## Screening crystals that contain aluminium for a crystal with a given band gap

Suppose we need a crystal with a band gap of 1.75 eV, within 0.10 eV, from a set of 10 crystals that contain aluminium. Calculations with PBEsol in VASP 6.6.1 are done for one candidate after another.

The following table gives the mean nearest-neighbour distance of the candidates, as found in earlier calculations.

\begin{tabular}{lr}
\hline
candidate & mean nearest-neighbour distance (Å) \\
\hline
YMgAl (P-62m) & 2.913 \\
YAl2GaN4 (Pmmm) & 2.106 \\
YSc8AlN10 (Cmmm) & 2.200 \\
TaAl2 (P6\_222) & 2.706 \\
KAlAgF5 (Pmmm) & 2.035 \\
MgAlInO4 (Imma) & 1.977 \\
Al2Se3 (I4\_1md) & 2.375 \\
TiAlAg6 (Pmm2) & 2.788 \\
AlCu3 (Pm-3n) & 2.368 \\
SrAlGeH (P3m1) & 2.122 \\
\hline
\end{tabular}

The choice is guided by a trend seen in earlier results for crystals that contain aluminium: a larger mean nearest-neighbour distance mostly comes with a smaller band gap.

The first candidate is MgAlInO4, and its band gap comes out as 2.63 eV. Being above the target, this points to a larger mean nearest-neighbour distance, so we try YSc8AlN10 at 2.200 Å. It yields 0.00 eV. The last two results, taken along a straight line, point to a mean nearest-neighbour distance of about 2.052 Å. Among those left, KAlAgF5 with 2.035 Å is nearest, and it gives 3.07 eV. From a linear estimate based on the last two candidates, a mean nearest-neighbour distance of about 2.106 Å should meet the target. The nearest remaining crystal is YAl2GaN4, with 2.106 Å, and its result is 1.70 eV. This crystal is the one we were looking for, found after four runs.